At what biaxial strain in the (100) plane does the mean nearest-neighbour distance of Sr2NbAlO6 (P4/mmm) come to 2.068 Å, within 0.002 Å? This is settled by calculations with VASP 6.6.1 using rSCAN. It should be kept in mind that the available settings are limited to -3, -2, -1 and 0 %.

A calculation at 0 % provides the starting value of 2.084 Å.

The result so far was too high, and since stretching a crystal usually moves its atoms apart, the next run used -1 %, which gave 2.068 Å.

The result is therefore close enough to the target, and the search concluded after two runs.